At which pressure does the volume per atom of Zr2SiC (Pmmn) reach 15.829 Å³, within 0.020 Å³? Calculations with r2SCAN in VASP are used to answer this question. Calculations are available only at the following settings: 0, 1.5, 3 and 4.5 GPa.

The first run, at 0 GPa, gives 16.277 Å³. It is well established that pressure lowers the volume per atom. As the current result was too high, the setting 1.5 GPa was the sensible next choice, and it returned 16.117 Å³.

The two latest results, joined by a straight line, suggest about 4.2 GPa. At 4.5 GPa, the closest available value, the calculation gives 15.820 Å³. With this result inside the tolerance, the search is complete after three runs.

All runs mentioned in the preceding account appear in the table below, listed in the order in which they were performed.

\begin{tabular}{lr}
\hline
pressure (GPa) & volume per atom (Å³) \\
\hline
0 & 16.277 \\
1.5 & 16.117 \\
4.5 & 15.820 \\
\hline
\end{tabular}